**Exercise: setting the density of CdCoO3 (P4/mmm) by changing the pressure**

At which pressure does the density of CdCoO3 (P4/mmm) reach 7.150 g/cm³, within 0.020 g/cm³? We answer this with PBEsol calculations in VASP 6.6.1. Keep in mind that runs exist for 0, 2, 4, 6 and 8 GPa only.

At 0 GPa, the first calculation gives 7.114 g/cm³.

The current value is too low. We know that pressure raises the density. That points to 4 GPa as the next setting, and it gives 7.274 g/cm³.

The target lies between the results at 0 GPa and 4 GPa, so the next run is at 2 GPa, between the two. It gives 7.196 g/cm³.

None of the available settings works. The results for the neighbouring settings 0 GPa and 2 GPa lie on either side of 7.150 g/cm³, each outside the tolerance. The best we can offer is 0 GPa, at 7.114 g/cm³. A straight line between the two results gives about 0.9 GPa for the target.